We search 11 crystals with the Heusler structure that contain molybdenum for a density of 13.917 g/cm³ within 0.200 g/cm³, computing one candidate at a time with PET-OMat-S in UPET.

The table gives the mean atomic mass, already known, for every candidate.

| candidate | mean atomic mass (u) |
|---|---|
| Ta2CdMo | 142.6 |
| Ta2HgMo | 164.6 |
| Ta2CoMo | 129.2 |
| NbWMo2 | 117.2 |
| Ni2CuMo | 69.2 |
| TiCo2Mo | 65.4 |
| Ti2RuMo | 73.2 |
| Ta2GaMo | 131.9 |
| Hf2TiMo | 125.2 |
| Ti2CuMo | 63.8 |
| TiRe2Mo | 129.1 |

For crystals with the Heusler structure that contain molybdenum, previous calculations show that mean atomic mass and density mostly rise together. A higher mean atomic mass thus points to a higher density, and we choose accordingly.

1. First you compute Ni2CuMo and get 9.368 g/cm³.
2. The value is too low. Next is TiRe2Mo, whose mean atomic mass of 129.1 u is higher, and the result is 14.038 g/cm³.

That matches the target of 13.917 g/cm³, and the search ends after two runs.